For K2SnCl6 (P4/mnc), we seek the strain along [001] under uniaxial stress that yields an effective electron mass of 0.675 mₑ to within 0.005 mₑ, by means of rSCAN calculations in VASP 6.6.1. Structural relaxation was carried out beforehand at the r2SCAN level. Runs are available exclusively at -3, -1.5, 0, +1.5 and +3 %, and no intermediate settings were examined.

At 0 %, the first run returns 0.628 mₑ. The value so far is below the target. To establish the direction of change, a second run is made at -1.5 %, returning 0.604 mₑ. From a linear estimate through the last two points, the target should lie at roughly +2.9 %. At +3 %, the closest available setting, we obtain 0.676 mₑ. Agreement with 0.675 mₑ is thus achieved within the tolerance, concluding the search after three runs.